At what pressure does the lattice parameter a of GaBP2 (P3m1) come to 3.46 Å, within 0.01 Å? Calculations with WC in Quantum ESPRESSO 7.5 will settle this. The calculations are limited to a fixed set of settings, namely 0, 1.5, 3 and 6 GPa, and no values in between are available.

The first run, at 0 GPa, gives 3.50 Å. The value so far is too high. Since pressure usually shortens the lattice parameters, the next setting should lie on the side this indicates, and so we take 3 GPa, which gives 3.46 Å. This is within the tolerance, and the search is complete after two runs.